### Screening of crystals of space group Pa-3 for a chosen band gap

Which of 8 crystals of space group Pa-3 has a band gap of 4.43 eV, within 0.10 eV? We calculate band gap for one candidate at a time, at the AM05 level with VASP 6.6.1. The table below lists the volume per atom of each candidate, known from earlier calculations.

```
candidate	volume per atom (Å³)
SnS2O6	14.491
SiO2	7.354
ReTe2	22.522
GeN2	8.673
MoTe2	24.505
WTe2	23.927
SnSe2O6	15.935
TaTe2	25.949
```

The choice of candidates relies on a trend from earlier results for crystals of space group Pa-3: a larger volume per atom mostly goes with a smaller band gap.

The calculation for GeN2 comes first and returns 2.26 eV.

A smaller volume per atom is needed, and SiO2 (7.354 Å³) is calculated next, returning 4.45 eV.

This crystal is the one sought, and the search ends after two runs.